Using HSE06 in the unnamed code, we calculate the band gap of 10 crystals of space group P31m one by one until one reaches 0.932 eV, within 0.100 eV. All structures were first relaxed with PBE. Only then were the listed properties calculated, with a different method.

Each candidate's mean atomic mass is known from the start and appears in the following table.

```
candidate      mean atomic mass (u)
In6Sb3As2P                      103
Zn6Te3SeS2                       77
Al6Sb3As2P                       59
SiGe2Pb3C6                       72
Pb6Te3SeS2                      147
Zn3Hg3TeSe3S2                   102
Ga6Sb3As2P                       80
Al5GaP6                          33
Hg6Te3SeS2                      144
Mg2Zn3CdSe3S3                    58
```

Within crystals of space group P31m, the band gap has mostly been smaller where the mean atomic mass is higher, according to earlier results. This rule, limited to crystals of space group P31m, steers the choice of candidates.

The first candidate is Ga6Sb3As2P, with a band gap of 0.000 eV. The value is too low. A lower mean atomic mass should help, so Al5GaP6 (33 u) is next. Its result is 2.463 eV. Joining the last two results by a straight line, the target falls at a mean atomic mass of roughly 62 u. Among those left, Al6Sb3As2P with 59 u is nearest, and its result is 0.896 eV. With this result the search is complete, and this is the crystal that was looked for.